Finding the biaxial strain in the (001) plane that gives Ni3PtSi2Ge2 (Pm) a chosen density

At which biaxial strain in the (001) plane does the density of Ni3PtSi2Ge2 (Pm) come to 8.696 g/cm³, within 0.006 g/cm³? This is answered with PET-OMat-S in UPET. Runs are available only at -1.5, -1, -0.5 and 0 %.

A first run is made at 0 %. The result is 8.659 g/cm³.

The result so far is too low. Since stretching a crystal usually lowers its density, the next setting is -0.5 %. It gives 8.698 g/cm³.

This meets the target of 8.696 g/cm³ within the tolerance. The search is complete.